## Screening crystals that contain neodymium for a given volume per atom

We search 9 crystals that contain neodymium for a volume per atom of 16.957 Å³, within 0.300 Å³. Each candidate is calculated in turn with PBEsol in VASP.

Each candidate is listed below with its known mean atomic mass.

```
candidate  structure  mean atomic mass (u)
K2LaNdO4       I-4m2                    53
NdAu2Si2      I4/mmm                   119
NdAu2Sn2      I4/mmm                   155
NdAu2Ge2      I4/mmm                   137
Nd2MgCu2      P4/mbm                    88
NdPt2Si2      I4/mmm                   118
LaNdAg2O4      I-4m2                    70
Li2LaNdO4      I-4m2                    45
NdB6           Pm-3m                    30
```

The choice follows a trend seen in earlier results for crystals that contain neodymium. Those with a higher mean atomic mass mostly have a larger volume per atom.

First comes NdAu2Ge2. Its result is 19.971 Å³. Too high. The next candidate should have a lower mean atomic mass. NdPt2Si2, at 118 u, gives 17.139 Å³. This meets the target of 16.957 Å³, so the search ends here.